# On the biaxial strain in the (0001) plane required for a given in-plane stress of Hf2NbO6 (P-3m1)

For Hf2NbO6 (P-3m1), the biaxial strain in the (0001) plane is sought at which the in-plane stress comes to 3.770 GPa, within 0.700 GPa. Each run is a calculation with MACE-MPA-0 in MACE. The set of settings at which calculations were possible is limited to -3, -1.5, +1.5 and +3 %.

At −1.5 %, the initial run yields −3.902 GPa.

Given that the present result is too low, and given that more stretching needs more tensile stress, the appropriate next setting is +1.5 %. It gives 3.781 GPa. Since this agrees with the target of 3.770 GPa to within the tolerance, the search concludes after two runs.